**Searching crystals that contain phosphorus for a chosen effective electron mass**

The goal was to find, among 12 crystals that contain phosphorus, a crystal with an effective electron mass of 0.277 mₑ, give or take 0.008 mₑ. Candidates were calculated one by one with WC in FLEUR. The calculations started from structures that had already been relaxed with r2SCAN.

Earlier calculations had already given the minimum direct gap of each candidate, as listed below.

```
candidate,structure,minimum direct gap (eV)
KSnP,P6_3mc,0.8
BP,wurtzite,2.7
Ca2AuP,Heusler,0.4
Ba2AuP,Heusler,0.8
NbFeP,half-Heusler,1.3
ScNiP,half-Heusler,1.3
GaP,wurtzite,1.3
Sr2AuP,Heusler,0.9
AlP,wurtzite,2.3
BP,zinc blende,3.4
K3P,Fm-3m,1.0
InP,wurtzite,0.5
```

Among crystals that contain phosphorus, a larger minimum direct gap had mostly gone together with a larger effective electron mass in earlier results. The search made use of this. The calculation for BP (wurtzite), the first candidate, gave 0.343 mₑ. Too high, and the search moved to a smaller minimum direct gap, choosing AlP (2.3 eV), which gave 0.318 mₑ. The value was too high, pointing to a smaller minimum direct gap. The next candidate, NbFeP with 1.3 eV, gave 0.279 mₑ. With that result, the search had found its crystal after three runs.